**Adjustment of strain along [0001] under uniaxial stress to reach the required mean nearest-neighbour distance of SiC (R3m)**

At which strain along [0001] under uniaxial stress does the mean nearest-neighbour distance of SiC (R3m) come to 1.8733 Å, within 0.0008 Å? Calculations with Tersoff in LAMMPS answer this. The accessible settings are limited to -1.6, -0.8, 0, +0.8 and +1.6 %.

A first calculation at 0 % returns 1.8711 Å. Value so far: too low. Known behaviour: stretching a crystal usually moves its atoms apart. Next setting: +1.6 %, result 1.8754 Å. A straight line through the last two runs reaches the target at about +0.82 %. The nearest available setting is +0.8 %, which gives 1.8732 Å. This satisfies the tolerance, so no further runs are needed. Total: three runs.